## Finding a crystal with a specified minimum direct gap among crystals that contain tungsten

Which of 8 crystals that contain tungsten has a minimum direct gap of 0.8 eV, within 0.1 eV? This was determined by calculating the minimum direct gap of one candidate at a time in Quantum ESPRESSO 7.5 with rev-vdW-DF2. Values of formation energy known from earlier calculations are listed below for each candidate:

| candidate | structure | formation energy (eV/atom) |
|---|---|---|
| WMoSe2S2 | P3m1 | -0.81 |
| W3MoTe4Se4 | Cm | -0.31 |
| WMo3Te4Se4 | Pm | -0.39 |
| W3MoTeSe7 | P3m1 | -0.50 |
| WMoTeSe3 | P-3m1 | -0.46 |
| WMoTe3Se | Pm | -0.23 |
| W4TeSe3S4 | Pm | -0.68 |
| W4TeSe6S | Cm | -0.52 |

For crystals that contain tungsten, earlier results show that a higher formation energy mostly goes with a smaller minimum direct gap. This was used to guide the choice. Starting with WMoSe2S2, a value of 1.4 eV is found. To bring the result down, WMoTe3Se was tried, having a higher formation energy of -0.23 eV/atom. It gives 0.9 eV. The result lies within tolerance, so this is the crystal being searched for.